This search seeks the pressure for which the volume per atom of Li2Te (antifluorite) equals 22.58 Å³ within 0.06 Å³. All runs are PET-OMat-S calculations in UPET. Only the settings 0, 0.5, 1 and 1.5 GPa are available for calculation.

The search starts at 0 GPa, which gives 23.00 Å³. The search has so far given a value that is too high. We used the fact that pressure lowers the volume per atom to choose the next setting. That setting is 1 GPa. The result is 22.20 Å³.

A straight line through the last two runs reaches the target at about 0.53 GPa. The nearest available setting is 0.5 GPa, which gives 22.55 Å³. This is within the tolerance. The search is complete.

All runs described above are collected in the following table in chronological order.

```
pressure (GPa)  volume per atom (Å³)
0                              23.00
1                              22.20
0.5                            22.55
```